I search for the share of Ti replaced by Hf at which the shear modulus of TiN (rock salt) comes to 179.54 GPa, accepting a deviation of 1.00 GPa. Each run is a PBEsol calculation in VASP. For the calculations, I am limited to 0, 25, 50, 75 and 100 %.

The first run, at 75 %, gives 177.17 GPa. This is too low, and one run does not tell me which way to go, so I try 50 %. It gives 182.42 GPa. Between the neighbouring settings 50 % and 75 % the result passes the target of 179.54 GPa, but neither comes close enough. The nearest is 75 % at 177.17 GPa. Interpolating linearly, I estimate the target would be reached at about 64 %.